Which of the 12 crystals that contain indium has a mean nearest-neighbour distance of 2.925 Å, give or take 0.030 Å? I checked one candidate at a time with PET-MAD-S 1.6 calculations in UPET.

The mean atomic mass was already known for every candidate, as listed below.

| candidate | structure | mean atomic mass (u) |
|---|---|---|
| Ga2InAsP2 | I-4m2 | 65 |
| In5Ag4Sn3 | Cm | 113 |
| In3As2P | Imm2 | 88 |
| InBPN | P3m1 | 43 |
| InCuSeS | R3m | 72 |
| GaIn3S4 | Cmmm | 68 |
| AlIn3SbN3 | Pmm2 | 67 |
| BaSrIn6 | Fm-3m | 114 |
| InBBiAs | R3m | 102 |
| Ba2InSbO6 | P4/mmm | 61 |
| AlIn2AsP2 | P3m1 | 66 |
| Ga2In4As3N3 | Cm | 72 |

The guide here was a trend from earlier results for crystals that contain indium, in which a higher mean atomic mass mostly comes with a larger mean nearest-neighbour distance.

I started with Ba2InSbO6, which gave 2.185 Å. Too low, so I picked InBBiAs, whose mean atomic mass of 102 u is higher. Its result was 2.293 Å. Since the result was too low, I moved to a crystal with a higher mean atomic mass, BaSrIn6 (114 u), and got 3.470 Å. The last two results, joined by a straight line, point to a mean atomic mass of about 108 u. Among those left, In5Ag4Sn3 is closest with 113 u. Its result was 2.929 Å. This one fits, and the search ended after four runs.